Search among 10 crystals of space group I4/m for a minimum direct gap of 2.410 eV within 0.080 eV, calculating one candidate at a time with PBEsol in CP2K 2026.2. Structures were relaxed beforehand with r2SCAN. The candidates, with mean atomic mass as already known:

```
candidate,mean atomic mass (u)
Lu2ScAlO6,51.79
Sr2MgWO6,47.94
TaInPb2O6,80.62
Sr2ZrSnO6,48.12
Ba2SnPbO6,69.66
Sr2TaInO6,56.70
HfPbO3,86.74
Sr2ZrPbO6,56.97
Sr2TaGaO6,52.19
Sr2TiSnO6,43.78
```

Among crystals of space group I4/m, a higher mean atomic mass has mostly gone with a smaller minimum direct gap in earlier results. The choice follows this. Run 1 is Sr2ZrSnO6, with minimum direct gap at 4.119 eV. This is too high, so a crystal with a higher mean atomic mass is taken next: Ba2SnPbO6, whose mean atomic mass is 69.66 u. It gives 0.292 eV. Linear estimate from the last two results: mean atomic mass about 57.74 u. Closest remaining is Sr2ZrPbO6, at 56.97 u, giving 2.466 eV. That meets the target. The search ends with this crystal after three runs.